The pressure at which the volume per atom of Si3P4 (P6_3/m) reaches 21.4 Å³, within 0.1 Å³, was sought by calculations at the PBE level with VASP. For this search, computations are limited to the settings 0, 1, 2, 3 and 4 GPa.

The first run, at 2 GPa, gave 21.2 Å³. A value that is too low has been obtained up to this point. Since pressure lowers the volume per atom, the setting 0 GPa is selected next, and the result is 21.8 Å³.

Drawing a straight line through the last two points yields about 1.3 GPa for the target. The next run was therefore performed at 1 GPa, giving 21.5 Å³. This lies within the tolerance, and the search is ended.